This section describes a search for the pressure that brings the lattice parameter b of VSnS4 (Cmmm) to 8.088 Å, within a tolerance of 0.003 Å. All runs used AM05 in SIESTA 5.4.2. Only the settings 0, 0.5, 1, 1.5 and 2 GPa are accessible in these calculations.

The search begins at 0 GPa, with a result of 8.121 Å. Our value is too high. We know that pressure usually shortens the lattice parameters, so the next setting to try is 0.5 GPa, and it yields 8.104 Å. A straight line through the last two runs reaches the target at about 0.97 GPa. The nearest available setting is 1 GPa, which gives 8.086 Å. This is within the tolerance, so the search is complete.